Here is the question. At which share of S replaced by Sb does the lattice parameter a of WS2 (R3m) reach 3.1857 Å, within 0.0030 Å? We answer it with GFN1-xTB calculations in tblite 0.8.0. There are runs at 0, 4.17, 7.14 and 12.5 %. Those are the only settings we can use.

First try: 0 %. That gives 3.2003 Å. With the extreme setting yielding an excessive value in the first run, the remaining candidates all lie on a single side. The subsequent calculation at 7.14 % returns 3.1789 Å. A linear estimate from the last two points puts the target near 4.9 %. We run at 4.17 %, the closest available setting. That gives 3.1871 Å. This meets the target 3.1857 Å within the tolerance. No more runs are needed.